**Finding a crystal with a target electron affinity among films with (11-20) faces**

The aim is to find, among 13 films with (11-20) faces, one with an electron affinity of 3.677 eV to within 0.100 eV. Each candidate is calculated in turn with AM05 in SIESTA. For each candidate, the band gap is known from earlier calculations and is shown below.

```
candidate          crystal structure                    film  band gap (eV)
CdHgTeSe(11-20)                  R3m                   8.9 Å           1.07
LaLuO3(11-20)                   P3m1                   5.6 Å           2.99
NaBiSeS(11-20)                   R3m                   6.1 Å           0.69
Ca2SbBr(11-20)                 P-6m2                   7.9 Å           1.43
SbAs(11-20)                      R3m                  10.1 Å           0.22
HgCdTe2(11-20)                     –  7 Å, Te at the surface           1.30
Cd2Si2AsP3(11-20)                  –  8 Å, As at the surface           0.48
Zn3Cd2S5(11-20)                  R3m                   7.8 Å           2.44
RbLaO2(11-20)                   R-3m                   5.6 Å           1.97
KYS2(11-20)                     R-3m                   6.1 Å           1.70
SrMgTeSe(11-20)                  R3m                   6.5 Å           2.04
CsClO3(11-20)                    R3m                   6.3 Å           5.23
TiHgN2(11-20)                   P3m1                   3.4 Å           1.63
```

Earlier results for films with (11-20) faces show that those with a larger band gap mostly have a smaller electron affinity. This guides the choice of candidates.

1. We begin with CsClO3(11-20), which gives 0.940 eV.
2. The result falls short of the target. We move to a smaller band gap and take LaLuO3(11-20) (2.99 eV), which yields 0.654 eV.
3. The result for LaLuO3(11-20) moved away from the target, against the rule of thumb, so the band gap is not all that counts. The search continues. Since the value is below the target, we turn to SbAs(11-20), with a smaller band gap of 0.22 eV. It returns 4.362 eV.
4. Linear estimate from the last two results: a band gap of about 0.73 eV. The nearest remaining candidate, NaBiSeS(11-20) at 0.69 eV, gives 3.723 eV.

NaBiSeS(11-20) meets the target with 3.723 eV, after four runs.